We searched 13 crystals of space group P-3m1 for an elastic constant C44 of 123 GPa (within 5 GPa). The elastic constant C44 of each candidate was computed in turn with PET-OMat-S in UPET.

We start from the formation energy values of the candidates, which earlier calculations have already provided.

| candidate | formation energy (eV/atom) |
|---|---|
| Hf4BS2N | −1.3796 |
| Nb2BiAsS4 | −0.7238 |
| MnCdTe2 | −0.1797 |
| Hf3Ti3Al2C4 | −0.7958 |
| ZrCrN2 | −0.8935 |
| InBi2N3 | 0.6017 |
| MnCo2RuPb2 | 0.3771 |
| Cs4CuRhC4 | 0.1548 |
| Cr2TeSe | −0.1422 |
| Mn4Sn2CN | −0.0546 |
| MnFe2Ni9 | −0.1020 |
| Al2PdGe2 | −0.1356 |
| HfTi2CN2 | −1.5228 |

Earlier results for crystals of space group P-3m1 show that those with a higher formation energy mostly have a lower elastic constant C44, and we use this to guide the choice among them. First in line is Mn4Sn2CN. Its elastic constant C44 is 44 GPa. The value lies below the target, so we move to ZrCrN2, whose lower formation energy of −0.8935 eV/atom should help. It gives 120 GPa. The search ends with ZrCrN2, which gives 120 GPa and so meets the target after two runs.